At which thickness of a film with (10-10) faces does the band gap of BP (wurtzite) reach 0.384 eV, within 0.010 eV? This is answered by calculations with PBEsol in VASP. We can perform runs at 8.3, 11, 13.8 and 16.5 Å, but at no other settings.

The first run, at 11 Å, gives 0.451 eV. A second run at 16.5 Å is needed, as the value is too high and one point alone cannot show which way to go. It yields 0.346 eV. The target is enclosed by the runs at 11 Å and 16.5 Å. A run at 13.8 Å, inside that range, gives 0.387 eV. This value satisfies the tolerance, so the protocol stops at this point.